For Ba2HfSe2S2 (I4/mmm), the biaxial strain in the (001) plane giving a minimum optical phonon frequency of 46.7 cm⁻¹ within 0.6 cm⁻¹ is sought through rVV10+SOC calculations in the unnamed code. The accessible settings are limited to -1.2, 0, +1.2 and +2.4 %.

The first run, at -1.2 %, gives 58.6 cm⁻¹. An initial calculation at the limit of the range gave a value above the target. Only settings in one direction are therefore left, and 0 % follows with 58.3 cm⁻¹. Further along, at +1.2 %, the result is 56.5 cm⁻¹. Still short of the target after a step in the right direction, the search continues at +2.4 %, yielding 46.5 cm⁻¹. Since this matches the target of 46.7 cm⁻¹ within the tolerance, no further runs are needed. Exactly 46.7 cm⁻¹ corresponds, by interpolation, to roughly +2.38 %.